The task was to set the strain along [0001] under uniaxial stress so that Zr2Ti2CN3 (R3m) had a density of 6.362 g/cm³, within 0.005 g/cm³. Calculations with PBEsol in VASP answered it. Runs were possible only at -1.2, 0, +1.2 and +2.4 %.

A first run at 0 % came out at 6.400 g/cm³. Stretching a crystal usually lowers its density. The value so far was too high, so this fixed the side to search. We ran +1.2 % and obtained 6.365 g/cm³. That met the tolerance. The search was over after two runs.